We want to find, among 13 crystals that contain aluminium, one with a maximum zone-centre phonon frequency without LO shift of 721.22 cm⁻¹ (within 10.00 cm⁻¹). Each candidate is calculated in turn using PET-MAD-S 1.6+D3(BJ) in UPET 0.3.1. For each candidate we already have the mean nearest-neighbour distance from earlier calculations:

| candidate | structure | mean nearest-neighbour distance (Å) |
|---|---|---|
| YAlN2 | P4/mmm | 2.28 |
| Y6AlGaN8 | C2/m | 2.32 |
| Al2Ga5As5P2 | R3m | 2.40 |
| Y6ScAlN8 | C2/m | 2.34 |
| YAlGaN3 | P3m1 | 2.16 |
| AlSe | C2/m | 2.45 |
| AlGa4As5 | R3m | 2.44 |
| Sc3AlN4 | Cmmm | 2.15 |
| Al2CS | P3m1 | 2.03 |
| AlIn2As3 | P3m1 | 2.53 |
| AlCuBr2Cl2 | Cm | 2.40 |
| Al2Ga2InSb5 | Cm | 2.66 |
| AlF3 | R-3c | 1.80 |

For crystals that contain aluminium, earlier results show that those with a larger mean nearest-neighbour distance mostly have a lower maximum zone-centre phonon frequency without LO shift. That helps decide which candidate to try next. I started with AlIn2As3, whose maximum zone-centre phonon frequency without LO shift comes out as 364.95 cm⁻¹. The value is below the target. A crystal with a smaller mean nearest-neighbour distance is needed, so I took Al2CS (mean nearest-neighbour distance of 2.03 Å), and it gives 749.24 cm⁻¹. From a straight line through the two most recent results, the target should sit at a mean nearest-neighbour distance of about 2.07 Å. The best match left is Sc3AlN4 at 2.15 Å, giving 721.08 cm⁻¹. That does it: Sc3AlN4 gives 721.08 cm⁻¹, close enough to 721.22 cm⁻¹. The search took three runs.